Selecting from crystals of three elements by minimum direct gap

The question is which of 10 crystals of three elements comes within 0.090 eV of a minimum direct gap of 1.779 eV. Calculations with PBE+D3(BJ) in GPAW 26.7.0 check one candidate at a time. A prior relaxation with r2SCAN supplies the structures used here. The following list shows the mean atomic mass, known for all candidates.

\begin{tabular}{lrr}
\hline
candidate & structure & mean atomic mass (u) \\
\hline
Ag3SnP7 & P2\_1/m & 59.92 \\
CuBiF4 & R-3m & 58.09 \\
BiPSe4 & Cmcm & 92.64 \\
CuBiBr4 & R-3m & 98.69 \\
SrSnO3 & Pnma & 50.87 \\
LiAgCl2 & R-3m & 46.43 \\
Ag3PbP7 & P2\_1/m & 67.97 \\
MgSiO3 & R3c & 20.08 \\
BSbO4 & P3\_121 & 32.76 \\
K6ZnSe4 & P6\_3mc & 55.99 \\
\hline
\end{tabular}

In crystals of three elements, a higher mean atomic mass usually comes with a smaller minimum direct gap, according to earlier results. The search relies on this. The first calculation treats SrSnO3 and yields 2.047 eV. That is too high, so the next candidate has a higher mean atomic mass: K6ZnSe4, at 55.99 u. It gives 1.731 eV. That is within the tolerance, so this crystal is the one sought. The search stops here.